There are 13 films that contain chlorine to choose from. We want one with a minimum direct gap of 4.3 eV, give or take 0.1 eV. We calculate one candidate at a time with PBE in GPAW.

The following table gives the mean nearest-neighbour distance of every candidate, taken from earlier calculations.

| candidate | crystal structure | film | mean nearest-neighbour distance (Å) |
|---|---|---|---|
| BaBrCl(100) | P4/nmm | 7.4 Å | 3.10 |
| CsCl(001) | – | 11 Å, Cs at the surface | 3.51 |
| BaCl2(111) | fluorite | 4.3 Å | 3.22 |
| LiAg3Cl4(100) | C2/m | 19.1 Å | 2.62 |
| CsTlBrCl(110) | P4mm | 6.9 Å | 3.10 |
| CsTl2Cl3(001) | – | 11 Å, Tl at the surface | 3.26 |
| Na2BrCl(10-10) | R-3m | 10.8 Å | 2.74 |
| CsKSnCl6(110) | F-43m | 11.1 Å | 2.70 |
| Cd2AsCl(11-20) | P3m1 | 4.5 Å | 2.56 |
| KCl(110) | rock salt | 6.8 Å | 3.13 |
| Cs2CdCl4(100) | I4/mmm | 10.8 Å | 2.87 |
| GaCuAsCl(010) | Cc | 7.9 Å | 2.31 |
| K2PdCl6(111) | Fm-3m | 5.7 Å | 2.55 |

Among films that contain chlorine, a larger mean nearest-neighbour distance mostly goes with a larger minimum direct gap. This is known from earlier results. It guided my choice.

The search begins with K2PdCl6(111). Its minimum direct gap is 1.5 eV. Since the result is too low, we look for a larger mean nearest-neighbour distance. CsTl2Cl3(001) has 3.26 Å. Its result is 3.4 eV. The result is below the target. The next candidate should have a larger mean nearest-neighbour distance. We choose CsCl(001), at 3.51 Å. It gives 4.6 eV. After three runs, the search did not find the wanted crystal. Its mean nearest-neighbour distance should lie between 3.26 Å and 3.51 Å, given the search rule and the results so far. We have no untried candidate with a mean nearest-neighbour distance in that range. Of the crystals we tried, CsCl(001) came closest, with 4.6 eV.